## Tuning the band gap of Al3Ga2BN6 (P31m) by biaxial strain in the (0001) plane

This section searches for the biaxial strain in the (0001) plane that brings the band gap of Al3Ga2BN6 (P31m) to 3.16 eV, within 0.03 eV. All runs use PBEsol in VASP 6.6.1. Only the settings -2, -1, 0, +1 and +2 % are open to us for calculations.

At 0 %, our first run yields 3.37 eV. Because the result is too high and one run gives no direction, we add a run at +2 %, which yields 2.97 eV.

From a linear estimate based on the last two runs, we expect the target near +1.1 %. We run at +1 %, the closest available setting, and obtain 3.18 eV. This lies within the tolerance of the target, so the search ends after three runs.